Finding a crystal with a given electron affinity among films with (11-20) faces

The question is this. Which of 13 films with (11-20) faces has an electron affinity of 3.437 eV, within 0.100 eV? The electron affinity is calculated for one candidate at a time, with WC in SIESTA. The structures used here come from an earlier relaxation with PBE.

We begin with known results. Earlier calculations provide the band gap of each candidate, as listed below.

\begin{tabular}{lrrr}
\hline
candidate & crystal structure & film & band gap (eV) \\
\hline
CsK3Cl4(11-20) & R-3m & 9.2 Å & 4.7 \\
BaPbSeS(11-20) & R3m & 4.5 Å & 2.5 \\
Ga2InAs3(11-20) & P3m1 & 6.3 Å & 0.4 \\
Al2In3As2P3(11-20) & R3m & 8.3 Å & 1.3 \\
MgCd2Te2Se(11-20) & P3m1 & 9.1 Å & 1.8 \\
KCaCO3F(11-20) & P-6m2 & 5.2 Å & 4.4 \\
HgSnCO(11-20) & R3m & 3.6 Å & 0.8 \\
HfSiC2(11-20) & R3m & 6.6 Å & 0.8 \\
ZnCdTe2(11-20) & P3m1 & 4.5 Å & 2.7 \\
AgSnTeSe(11-20) & R3m & 8.4 Å & 0.2 \\
MgZn2HgO4(11-20) & P3m1 & 6.7 Å & 1.1 \\
La2LuYO6(11-20) & P3m1 & 3.8 Å & 3.1 \\
Sn2Pb3SeS4(11-20) & R3m & 8.5 Å & 1.1 \\
\hline
\end{tabular}

Earlier results suggest a rule that holds for films with (11-20) faces. Where the band gap is larger, the electron affinity is mostly smaller. We follow this rule in choosing candidates. The first candidate is KCaCO3F(11-20). Its electron affinity comes out as 0.941 eV. The value is too low. A smaller band gap is called for, so MgCd2Te2Se(11-20) comes next (1.8 eV). The result is 3.804 eV. A straight line through the last two results puts the target at a band gap of about 2.1 eV. Of the remaining candidates, BaPbSeS(11-20) comes nearest, at 2.5 eV. It gives 1.621 eV. The search ends here without a match. The results so far, together with the rule that guided the search, place the wanted crystal at a band gap between 1.8 eV and 2.5 eV. None of the untried candidates lies in that range. The closest result was that of MgCd2Te2Se(11-20), at 3.804 eV.